Target: a density of states near the Fermi level of 0.46 states/eV per atom for ScCuSi (P-62m), within 0.01 states/eV per atom. The setting varied is thickness of a film with (10-10) faces, and each run uses PW91 in SIESTA. Each structure had first been relaxed with PBEsol. Calculations are restricted to 5.5, 11, 16.4 and 21.9 Å, with no values in between.

A first run at 11 Å yields 0.29 states/eV per atom.

The result falls short of the target. To find the direction, a second run is made at 5.5 Å, which gives 0.46 states/eV per atom. This is within the tolerance, so the search ends.